Target: a minimum direct gap of 2.0 eV, within 0.1 eV, for one of 13 crystals of three elements. Calculations are done one at a time with B3PW91 in PySCF 2.15.1. Relaxation of the structures was done separately, with PBE+D3(BJ), before the runs listed here.

Already available for all candidates is the mean atomic mass:

```
candidate  structure  mean atomic mass (u)
LaAlTe3         P3m1                109.74
SiPbP2          P3m1                 74.31
MoSeS         P6_3mc                 68.99
LiCuBr2        P-4m2                 57.57
WMoS4          P-6m2                 68.01
Bi2Te2Se         R3m                150.43
HfSeS           P3m1                 96.51
SnPbP2          P3m1                 96.96
WMoSe4         P-6m2                 99.28
LaGaTe3         P3m1                118.29
LaInTe3         P3m1                127.31
CuBiCl4         C2/m                 69.05
AlB3N4          Pmm2                 14.43
```

Earlier results for crystals of three elements show that those with a higher mean atomic mass mostly have a smaller minimum direct gap. This guides the choice. Beginning with LaGaTe3 gives 1.0 eV. The result lies below the target. The next candidate therefore has a lower mean atomic mass: SiPbP2, at 74.31 u, which gives 2.0 eV. Close enough to 2.0 eV, so this crystal is the answer. Stopped after two runs.